**Screening crystals of space group Cm that contain oxygen for a given effective hole mass**

The aim is to find, among 8 crystals of space group Cm that contain oxygen, one whose effective hole mass equals 4.1 mₑ within 0.1 mₑ. Candidates are calculated one at a time with mBJ, using VASP. Structural relaxation had been carried out with PBE before the present calculations. For each candidate, the band gap from earlier calculations is given below.

```
candidate   band gap (eV)
CaZnCd2O4             2.4
Zn2GaIn3O8            2.4
Al3InO6               4.9
HfSiN2O               4.5
Ti2SnPb3O9            2.9
AlGaO3                5.0
ZrTiPb2O6             3.3
MgZn4CdO6             2.5
```

Among crystals of space group Cm that contain oxygen, a larger band gap mostly goes with a larger effective hole mass, according to earlier results. The search uses this trend.

As the first candidate, MgZn4CdO6 has an effective hole mass of 1.2 mₑ. To raise the result, we select AlGaO3, with a larger band gap of 5.0 eV. Its value is 4.1 mₑ. It is the crystal that was looked for, and the search ends here.